Which of the crystals that contain strontium has the Debye temperature we want

Out of 10 crystals that contain strontium, we look for one with a Debye temperature of 136 K, within 7 K, and compute the Debye temperature one candidate at a time with PET-OMAD-S in UPET 0.3.1. We start with what we have, the mean atomic mass of every candidate:

| candidate | mean atomic mass (u) |
|---|---|
| SrAs2S6 (P-31m) | 48 |
| SrYPb6 (Fm-3m) | 177 |
| SrWS4 (I4_1/a) | 67 |
| Sr4Te3Se (Pm-3m) | 102 |
| SrGa2P2 (P6_3/mmc) | 58 |
| SrZn2N2 (P-3m1) | 49 |
| SrCa5 (C2/m) | 48 |
| Sr6GaP5 (P6_3/mcm) | 63 |
| SrF2 (fluorite) | 42 |
| BaSrMg4Sb4 (C2/m) | 81 |

Among crystals that contain strontium, a higher mean atomic mass mostly goes with a lower Debye temperature, judging by earlier results. That guides our choice here. We begin with SrCa5 and get 197 K. The result is above the target, so we go for a higher mean atomic mass. With Sr6GaP5, at 63 u, we get 274 K. With Sr6GaP5, we move further from the target instead of closer. So mean atomic mass doesn't decide everything, and we go on. Since we're above the target, we try BaSrMg4Sb4, with its higher mean atomic mass of 81 u. It gives 248 K. Too high. We move to a higher mean atomic mass and take Sr4Te3Se, whose mean atomic mass is 102 u. It gives 218 K. Since we're above the target, we try SrYPb6, with its higher mean atomic mass of 177 u. It gives 141 K. This crystal fits 136 K, and the search ends here after five runs.